I looked for the biaxial strain in the (001) plane that brings the in-plane stress of HfTi2N3 (C2/m) to 10.8 GPa, within 1.0 GPa, using PBEsol in VASP 6.6.1. Only -3, -1.5, +1.5 and +3 % are available as settings for the runs, so intermediate values can't be checked directly.

The first setting tried is +1.5 %, which gives 8.0 GPa. The current value is too low, and more stretching needs more tensile stress. That makes +3 % the sensible next step. It gave 15.1 GPa. That's where the search stops, with no setting inside the tolerance. The target, 10.8 GPa, lies between what +1.5 % and +3 % give, and those two are neighbours. +1.5 % is the closer of the pair at 8.0 GPa, and linear interpolation puts the crossing near +2.1 %.